This memo tracks a search: for CeTeO (P3m1), what biaxial strain in the (11-20) plane brings the strain normal to the plane to -0.6 % within 0.1 %? Each run uses PBE in GPAW. Keep in mind that the calculations can only be done at -1.6, -0.8, +0.8 and +1.6 %.

Our first run is at -0.8 %. It comes out at 0.6 %.

So far the result is too high. We know that a crystal that is stretched in a plane usually gets thinner across it, so that points to +0.8 % as the next setting. It gives -0.6 %. That is inside the tolerance, so the search stops here after two runs.